### Crystals that contain lanthanum: screening by formation energy

This section searches 12 crystals that contain lanthanum for one whose formation energy is -0.75 eV/atom, within 0.10 eV/atom. Each candidate is calculated separately with PBE in VASP.

The candidates and their volumes per atom, taken from earlier calculations, are as follows.

| candidate | structure | volume per atom (Å³) |
|---|---|---|
| La2AlPt4Si2Ge | P2_1/m | 19.16 |
| LaSc2GaO6 | R3 | 12.38 |
| La2Fe4Si3Sb | P4mm | 17.32 |
| LaRu2As2 | I4/mmm | 19.20 |
| Ba3La2Bi3 | P-4m2 | 41.71 |
| LaCrIr | P2_1 | 22.96 |
| LaTaO4 | Cmmm | 15.04 |
| LaAgAu | P-6m2 | 24.84 |
| La2AlPtPb2 | Imm2 | 28.07 |
| LaAl2BiO6 | P4/nbm | 11.08 |
| LaFe2SbO6 | R3 | 12.03 |
| La7Mn2Al | P4/mbm | 30.65 |

Previous results for crystals that contain lanthanum show volume per atom and formation energy rising together in most cases, those with a larger volume per atom having a higher formation energy. This was used to direct the search. The first calculation, for La2AlPt4Si2Ge, yields a formation energy of -1.08 eV/atom. Since the result is too low, LaCrIr is chosen next for its larger volume per atom of 22.96 Å³. Its calculated value is -0.16 eV/atom. A linear estimate based on the two most recent results suggests a volume per atom near 20.52 Å³. Calculated next is LaRu2As2, the nearest remaining at 19.20 Å³, giving -0.76 eV/atom. Its value lies within the tolerance, and it is thus the crystal sought.